### Choosing the strain along [110] under uniaxial stress that gives Ta2RuW (P4/mmm) a target uniaxial stress

We want the strain along [110] under uniaxial stress that brings the uniaxial stress of Ta2RuW (P4/mmm) to -3.943 GPa, with a tolerance of 0.800 GPa. To find it, we run calculations with PBEsol in the unnamed code at several settings. Only the settings -3, -1.5, +1.5 and +3 % are open to us, so we work with these.

We start at +1.5 %. The result is 4.050 GPa.

The value so far is too high. Since more stretching needs more tensile stress, the next setting should be -1.5 %. It gives -4.319 GPa. This meets the target of -3.943 GPa within the tolerance, which took two runs in all.